Finding the biaxial strain in the (0001) plane that gives GaIn3Te2S2 (P3m1) a chosen density

The question is at which biaxial strain in the (0001) plane the density of GaIn3Te2S2 (P3m1) reaches 5.081 g/cm³, within 0.008 g/cm³. We answer it with PET-MAD-S 1.6+D3(BJ) calculations in UPET. Each run must use one of the settings -0.75, 0, +0.75 and +1.5 %. Other settings are not available.

Run 1 is made at 0 %. Result: 5.180 g/cm³.

Known from physics: stretching a crystal usually lowers its density. With the current value too high, the search moves to +0.75 % and obtains 5.128 g/cm³.

The last two runs, joined by a straight line, point to roughly +1.43 %. At +1.5 %, the nearest setting available, the result is 5.077 g/cm³.

That is close enough to the target, and no further run is needed.